### Screening crystals of space group C2/c for a target volume per atom

This memo reports a search among 9 crystals of space group C2/c for one with a volume per atom of 13.39 Å³, to within 0.30 Å³. Candidates are calculated one after another with MACE-MPA-0+D3(BJ) using MACE 0.3.16. Already available for all candidates is the mean atomic mass, shown below.

```
candidate	mean atomic mass (u)
Li2TeO3	31.6
YNbO4	41.0
Zr3HfS8	59.1
BaSrZrHfO6	59.1
La2SO6	45.1
SrC2	37.2
Y2InN3	55.8
LiNbO3	29.6
SI2O6	42.4
```

Among crystals of space group C2/c, a higher mean atomic mass has mostly gone with a larger volume per atom in earlier results, and the search uses this as a guide. A first calculation for Zr3HfS8 returns 20.12 Å³. The value is above target. A lower mean atomic mass should help, so Li2TeO3 (mean atomic mass 31.6 u) was run next and gives 13.20 Å³. Target of 13.39 Å³ met. This crystal is the one the search was after.